Question: which of 9 crystals of space group P-3m1 reaches a c-axis lattice thermal conductivity at 300 K of 3.7 W/(m K), within 0.6 W/(m K)? Candidates are taken one by one and calculated with PBEsol in Quantum ESPRESSO 7.5. Here are the transverse speeds of sound of all candidates, taken from earlier calculations.

```
candidate  transverse speed of sound (km/s)
Al2InN3                               5.062
Li6NCl3                               3.777
Al2GaN3                               6.044
Sc2AlN3                               6.096
AlIn2N3                               3.967
CaZn2P2                               3.401
MgAl2C2                               5.642
CaCd2P2                               2.749
CaCd2As2                              2.320
```

For crystals of space group P-3m1, earlier results suggest that transverse speed of sound and c-axis lattice thermal conductivity at 300 K rise together: a higher transverse speed of sound usually means a higher c-axis lattice thermal conductivity at 300 K. This is how the candidates are chosen.

First calculated: Al2InN3, giving 11.8 W/(m K).

Too high, so a lower transverse speed of sound is wanted next. CaZn2P2, with 3.401 km/s, gives 4.9 W/(m K).

A straight line through the last two results puts the target at a transverse speed of sound of about 3.112 km/s. Of the crystals left, CaCd2P2 comes nearest, at 2.749 km/s, and gives 2.9 W/(m K).

The runs are finished, with no crystal reaching the target. The search rule and the results collected so far suggest a transverse speed of sound between 2.749 km/s and 3.401 km/s. Among the candidates not yet tried, none falls between these two values. The best result came from CaCd2P2, at 2.9 W/(m K).